The effective electron mass of crystals that contain zirconium: locating a target value

Calculations with PBE in CP2K are used to search 11 crystals that contain zirconium for one with an effective electron mass of 0.416 mₑ, within 0.030 mₑ. Only one candidate is calculated at a time. The crystal structures had been relaxed with PBEsol before these calculations were made.

For each candidate, the band gap has been calculated previously. These values are collected in the table.

| candidate | structure | band gap (eV) |
|---|---|---|
| Zr2HfSiO8 | Pmm2 | 1.8 |
| Rb4ZrSe4 | P-43m | 2.7 |
| BaSrZr2O6 | R3m | 3.3 |
| ZrHfPb2O6 | I4mm | 2.2 |
| ZrHf3O8 | P1 | 4.0 |
| ZrHfSn2O8 | Pm | 2.7 |
| Ba4ZrTiSn2O12 | I4/mmm | 2.0 |
| Zr2HfSi2GeN8 | Cm | 0.4 |
| ZrSi2GeO8 | P1 | 4.6 |
| Zr2TiGeO8 | C2/m | 1.5 |
| La2Zr2O7 | Fd-3m | 4.0 |

For crystals that contain zirconium, earlier results indicate that the effective electron mass is mostly larger where the band gap is larger. This trend is used in choosing the next candidate.

The first candidate chosen is ZrHf3O8. Its effective electron mass is calculated as 1.376 mₑ. Since the result exceeds the target, the next candidate should have a smaller band gap. Zr2HfSi2GeN8 is chosen (0.4 eV), and 0.422 mₑ is obtained. This crystal is therefore the one sought, and the search is ended.